Among 10 crystals with the zinc-blende structure that contain nitrogen, one is sought whose density of states near the Fermi level lies within 0.020 states/eV per atom of 0.875 states/eV per atom. Each candidate is calculated in turn with PBEsol in Quantum ESPRESSO 7.5.

The candidates and their mean nearest-neighbour distance, as obtained in earlier calculations, are set out below.

| candidate | mean nearest-neighbour distance (Å) |
|---|---|
| ZrN | 2.13 |
| NiN | 1.85 |
| MoN | 1.99 |
| TaN | 2.04 |
| FeN | 1.81 |
| HfN | 2.11 |
| VN | 1.90 |
| CoN | 1.82 |
| TiN | 1.97 |
| RuN | 1.95 |

The choice is guided by earlier results for crystals with the zinc-blende structure that contain nitrogen: in most of them, a larger mean nearest-neighbour distance is accompanied by a lower density of states near the Fermi level.

First to be calculated is HfN, with 0.320 states/eV per atom. This is too low, so a crystal with a smaller mean nearest-neighbour distance is taken next: NiN, with 1.85 Å. It gives 0.884 states/eV per atom. The result matches the target of 0.875 states/eV per atom, so this crystal is the one looked for, found after two runs.